The question is which pressure brings the lattice parameter c of MgSnO2 (P4mm) to 4.406 Å, with a tolerance of 0.030 Å. It is answered with PBEsol+D3 calculations in SIESTA 5.4.2. Only the following settings can be computed: 0, 2, 4 and 6 GPa.

Starting at 2 GPa, the result is 4.184 Å. The next run uses 0 GPa and gives 4.413 Å. It was chosen because the value so far is too low and pressure usually shortens the lattice parameters.

This is within the tolerance, and the search ends here. From interpolation between the calculated points, 4.406 Å corresponds to roughly 0.06 GPa.